Which of 9 crystals of 5 elements has a minimum direct gap of 6.0 eV within 0.2 eV? The minimum direct gap is calculated with G0W0@r2SCAN in VASP 6.6.1, one candidate at a time. Before the calculations, each structure was relaxed with HSE06.

The table gives the known mean atomic mass of each candidate.

| candidate | structure | mean atomic mass (u) |
|---|---|---|
| Na2InH4IO4 | P4/nmm | 30 |
| Na2InH4ClO4 | P4/nmm | 22 |
| Al3Ga3Sb2As3P | Cm | 66 |
| BaSrScBiO6 | R3 | 57 |
| Na2InH4O4F | P4/nmm | 21 |
| CdCu2SiSe2S2 | Fmm2 | 61 |
| Na2InH4BrO4 | P4/nmm | 26 |
| BaSrScSbO6 | R3 | 49 |
| BaSrScNbO6 | R3 | 46 |

Since earlier results for crystals of 5 elements show that a higher mean atomic mass mostly goes with a smaller minimum direct gap, the choice follows this trend.

For the first candidate, Na2InH4O4F, the minimum direct gap is 6.3 eV. Since the result is too high, we turn to a higher mean atomic mass and take Na2InH4BrO4 (26 u). It gives 6.1 eV. The search therefore ends here, with this crystal as the one sought.